We want to find the strain along [0001] under uniaxial stress at which TaNb2C3 (P-3m1) attains a mean nearest-neighbour distance of 2.2386 Å, to within 0.0007 Å. This is done with a series of calculations using PBE in VASP. The calculations, however, can only be carried out at 0, +1.2, +2.4 and +3.6 %, and at no other settings.

We begin at +2.4 %, where the calculation yields 2.2430 Å. The result up to this point is too high. It is known that stretching a crystal usually moves its atoms apart, so the setting has to be shifted accordingly, and with 0 % the calculation gives 2.2343 Å. The linear estimate based on the two most recent runs is about +1.2 %. Since +1.2 % is the nearest setting available, we calculate there and find 2.2386 Å. Since this is within the tolerance, no further runs are needed, and the search ends after three runs.